Which share of In replaced by Sc gives the wanted band gap for InN (zinc blende)

At which share of In replaced by Sc does the band gap of InN (zinc blende) equal 1.4 eV, within 0.1 eV? Calculations with r2SCAN in VASP 6.6.1 settle it. Only 0, 25, 50, 75 and 100 % can be used. Other settings are not available for runs.

At 0 %, the first calculation gives 0.0 eV.

Run one sat at the edge of the available settings. It came out too low. The remaining candidates all lie on one side. Next is 25 %. Its value is 1.4 eV.

This is within the tolerance. The search ends.